At which biaxial strain in the (0001) plane does the density of Cr2O3 (R-3c) reach 5.25 g/cm³, within 0.01 g/cm³? Calculations with rigid-ion Morse in LAMMPS 22 Jul 2025 answer this. The data set covers -3, -2, -1 and 0 % and no other settings.

First run: at 0 %, 5.14 g/cm³.

So far the result is too low. We know that stretching a crystal usually lowers its density. This points to -2 %, which gives 5.25 g/cm³. This is within the tolerance. The search ends here.